# A target effective electron mass among crystals that contain magnesium

Among 12 crystals that contain magnesium, we look for an effective electron mass of 0.15 mₑ within 0.01 mₑ, computing each candidate with r2SCAN in VASP.

We take the band gap of each candidate from earlier calculations and collect it in the table below.

| candidate | structure | band gap (eV) |
|---|---|---|
| MgZn3Cd4O8 | Pm | 0.686 |
| MgSiAs2 | I-42d | 1.522 |
| Mg2Zn3Se4S | R3m | 2.269 |
| Mg2BeCd2HgS6 | Pm | 2.079 |
| Mg2Cd2TeSeS2 | Amm2 | 1.640 |
| MgSiO3 | Cm | 2.111 |
| Mg3TeSe2 | P6_3mc | 2.364 |
| RbMg2AsSe | I-4m2 | 0.988 |
| MgPb2TeSe2 | I4/mmm | 0.744 |
| Mg3ScAl3In2O12 | Cm | 3.755 |
| Mg2Ge2Sb3As | C2 | 0.711 |
| Mg4Te3Se | P-4m2 | 2.784 |

Earlier results indicate that, among crystals that contain magnesium, the effective electron mass is mostly larger when the band gap is larger. We let this guide the search.

1. We begin with Mg3ScAl3In2O12 and find 0.38 mₑ.
2. To lower the result, we pick Mg2Cd2TeSeS2, whose band gap is smaller at 1.640 eV. The calculation gives 0.20 mₑ.
3. From a linear estimate through the last two points, the target lies at a band gap of about 1.052 eV. RbMg2AsSe, at 0.988 eV, comes closest and returns 0.18 mₑ.
4. The result lies above the target. We move to a smaller band gap and choose MgPb2TeSe2 (0.744 eV), which yields 0.20 mₑ.
5. The rule of thumb fails for MgPb2TeSe2, so more than the band gap matters here. We go on with the search. Since the result is too high, we go to a smaller band gap: MgZn3Cd4O8, at 0.686 eV, gives 0.15 mₑ.

The value meets the target of 0.15 mₑ within the tolerance, so this crystal is the one we want.